For BeO (zinc blende), I searched for the biaxial strain in the (110) plane that brings the volume per atom to 7.143 Å³ ± 0.020 Å³. All runs used MS-B86bl in VASP. I can only run calculations at the following settings: -1, 0, +1 and +2 %.

I began with a run at 0 %, which gave 7.032 Å³. So far the result is too low. It is known that stretching a crystal usually gives it more volume. On that basis I continued with +2 %, which gave 7.264 Å³. The linear estimate from the two latest runs is +1.0 %. Taking the nearest setting, +1 %, I obtained 7.146 Å³. The result lies within the tolerance of the target, so no further runs are needed.